My aim was a crystal with a Debye temperature of 535 K, within 20 K, chosen from 15 crystals of space group Cc that contain oxygen. I calculated each candidate's Debye temperature in turn with MACE-MPA-0 in MACE.

Before choosing, it helps to look at the mean nearest-neighbour distance of the candidates, which earlier calculations have already supplied. The table below gathers them.

| candidate | mean nearest-neighbour distance (Å) |
|---|---|
| ZrTiN2O | 1.973 |
| Na4PbO3 | 2.245 |
| NbSbO5 | 1.936 |
| Ti2N2O | 1.901 |
| Mg2SiGeO6 | 1.763 |
| YNbCd2O6 | 2.075 |
| YNbMn2O6 | 2.027 |
| In2PbO4 | 2.103 |
| HfSiN2O | 1.732 |
| ScBSO2 | 1.617 |
| Na4GeO3 | 2.098 |
| Mg2SiSnO6 | 1.840 |
| Ge2PNO | 1.927 |
| HfGeN2O | 1.848 |
| Si2CSO | 1.790 |

For crystals of space group Cc that contain oxygen, earlier results show a clear tendency: a larger mean nearest-neighbour distance mostly comes with a lower Debye temperature. I let this guide the choice.

I began with Na4PbO3 and got 224 K. The result is below the target, so I picked Ge2PNO, whose mean nearest-neighbour distance is smaller at 1.927 Å. It gives 358 K. That is too low, so next comes a crystal with a smaller mean nearest-neighbour distance: Mg2SiGeO6, with 1.763 Å. It gives 635 K. A linear estimate points to a mean nearest-neighbour distance of roughly 1.822 Å. Among the remaining crystals, Mg2SiSnO6 is closest at 1.840 Å, and its result is 499 K. Since the value is too low, I chose Si2CSO, with a mean nearest-neighbour distance of 1.790 Å, which is smaller. The result is 535 K. That value is what I was looking for, so the search ends with this crystal.